### A screen of crystals with the half-Heusler structure by Young's modulus

Out of 11 crystals with the half-Heusler structure, which one has a Young's modulus of 56.9 GPa (within 3.0 GPa)? To find out, we calculated the Young's modulus for the candidates one after the other, using SevenNet-0 in SevenNet. Earlier calculations give us the mean nearest-neighbour distance of each candidate, listed in the following table.

\begin{tabular}{lr}
\hline
candidate & mean nearest-neighbour distance (Å) \\
\hline
ScNiSb & 2.6521 \\
CaMgGe & 2.9431 \\
AlCuAg & 2.5720 \\
KInIr & 2.9546 \\
ZrCoAs & 2.5420 \\
AlGaAu & 2.6523 \\
YRuBi & 2.8723 \\
KInPd & 3.0104 \\
TiAlCu & 2.5158 \\
LuHgSn & 2.9642 \\
MgHgBi & 3.0405 \\
\hline
\end{tabular}

Earlier results for crystals with the half-Heusler structure show that those with a larger mean nearest-neighbour distance mostly have a lower Young's modulus. We used this to guide which candidate to try.

For KInPd, our first candidate, we get a Young's modulus of 28.9 GPa. This is lower than we want, so we went to YRuBi, whose mean nearest-neighbour distance of 2.8723 Å is smaller. We get 70.3 GPa. Following a straight line through the last two points, the target should be at a mean nearest-neighbour distance of roughly 2.9170 Å. CaMgGe (2.9431 Å) is the closest remaining candidate, and it gives 55.6 GPa. Since this is within the tolerance of the target, we can stop here.